# Finding the biaxial strain in the (010) plane at which Ir3Te5Se (Cm) reaches a target in-plane stress

To locate the biaxial strain in the (010) plane at which Ir3Te5Se (Cm) attains an in-plane stress of −2.190 GPa within 0.300 GPa, we performed PBE calculations in CP2K at several settings. The setup permits computations at -1.6, -0.8, +0.8 and +1.6 %, and no further settings are included in the series.

We begin at +0.8 %, where the calculation yields 1.392 GPa. As the current result is too high and more stretching needs more tensile stress, the search continues on the side this indicates, with −1.6 %. That run gives −3.085 GPa. A straight line through the last two runs reaches the target at about −1.12 %. The nearest available setting is −0.8 %, and there the calculation gives −1.493 GPa. No setting reaches the target of −2.190 GPa within the tolerance. The results for the neighbouring settings −1.6 % and −0.8 % lie on either side of it, and −0.8 %, with −1.493 GPa, is the closer one. A straight line through both results crosses the target at approximately −1.15 %.